Using PBE in Quantum ESPRESSO 7.5, we determine at which biaxial strain in the (100) plane the volume per atom of ZrPbSeO2 (P4mm) comes to 20.39 Å³, within 0.05 Å³. For this question, results exist at -2, -1, 0, +1 and +2 % only.

The first run, at 0 %, gives 20.05 Å³. The value so far is too low. Since stretching a crystal usually gives it more volume, the next setting to try is +2 %, which gives 20.54 Å³.

Drawing a straight line through the last two points gives about +1.4 % for the target. The nearest setting we can use is +1 %. It gives 20.29 Å³. For this case no setting is good enough. The target of 20.39 Å³ lies between the results for +1 % and +2 %, neighbours in the list of settings, and both miss it by more than the tolerance. +1 % comes closest, at 20.29 Å³, and a straight line through the two results meets the target at about +1.4 %.

All runs discussed so far are collected in the following table, in the order they were made.

\begin{tabular}{lr}
\hline
strain (\%) & volume per atom (Å³) \\
\hline
0 & 20.05 \\
2 & 20.54 \\
1 & 20.29 \\
\hline
\end{tabular}